The aim of this part of the work was to locate the thickness of a film with (10-10) faces for which the mean nearest-neighbour distance of BP (wurtzite) equals 1.87 Å within a tolerance of 0.01 Å. The calculations were carried out with MACE-MPA-0 in MACE 0.3.16. Since runs are possible only at 5.5, 8.3, 11.1 and 13.8 Å, the answer is restricted to these values.

Starting at 11.1 Å, we obtain 1.92 Å.
This value is too high, and since a single run does not show in which direction to proceed, a second calculation was performed at 5.5 Å, giving 1.87 Å.
This value lies within the tolerance, so the search was complete after two runs.